**Screening crystals that contain boron for a wanted mean nearest-neighbour distance**

Out of 13 crystals that contain boron, we want the one with a mean nearest-neighbour distance of 1.553 Å within 0.020 Å. The mean nearest-neighbour distance comes from PBE calculations in the unnamed code, done candidate by candidate.

We have the mean atomic mass for all candidates in hand. Here it is.

| candidate | mean atomic mass (u) |
|---|---|
| Fe7NiB4 (Amm2) | 41.1 |
| Y2ScBN4 (I4/mmm) | 36.2 |
| ScBN2 (R-3m) | 20.9 |
| Ni2B (I4/mcm) | 42.7 |
| VBC2 (R3m) | 21.4 |
| Sc3BN4 (Cmc2_1) | 25.2 |
| InB3Sb2P2 (R3m) | 56.6 |
| BC2N (P222_1) | 12.2 |
| InB3N4 (P3m1) | 25.4 |
| Ge2B13 (R-3m) | 19.1 |
| Al2InBN4 (P3m1) | 29.5 |
| Al3Ga2BN6 (P3m1) | 26.3 |
| Mn6Zn2BN (P4/mmm) | 48.5 |

A useful guide for crystals that contain boron: in earlier results, a higher mean atomic mass mostly came with a larger mean nearest-neighbour distance. We choose candidates with this in mind.

For Y2ScBN4, the first candidate, the mean nearest-neighbour distance is 1.964 Å. To bring the value down we choose a lower mean atomic mass: BC2N has 12.2 u and gives 1.555 Å. That is close enough to 1.553 Å, and this crystal is the one we were after.